Which of 12 crystals that contain aluminium has a minimum optical phonon frequency of 244.7 cm⁻¹, within 7.0 cm⁻¹? Candidates are calculated one at a time with PBEsol in VASP.

The volume per atom of each candidate is known from earlier calculations. The values are listed below.

```
candidate	volume per atom (Å³)
AlGaSe3 (R32)	20.838
Ti2AlCu (Pmmm)	14.713
Ti3AlN (Pm-3m)	13.654
LaAlO3 (cubic perovskite)	10.726
AlIn3 (P4/mmm)	23.381
Al2InN3 (P3m1)	12.066
AlGaSe3 (R-3)	20.840
GaAlSb2 (Pmc2_1)	28.947
ScAl3O6 (R3)	9.243
AlPt5P (P4/mmm)	14.766
Al3Mo (Cu3Au type)	14.923
AlGaIn2Sb4 (Amm2)	31.734
```

Earlier results are available for crystals that contain aluminium. They show that the minimum optical phonon frequency mostly falls as the volume per atom rises, so a larger volume per atom points to a lower minimum optical phonon frequency. This guides the selection.

Starting with GaAlSb2, the result is 39.6 cm⁻¹.

The result is below the target. A smaller volume per atom is chosen next: ScAl3O6, with 9.243 Å³, which gives 241.2 cm⁻¹.

This crystal is the one that was sought. Its value matches the target of 244.7 cm⁻¹ within the tolerance.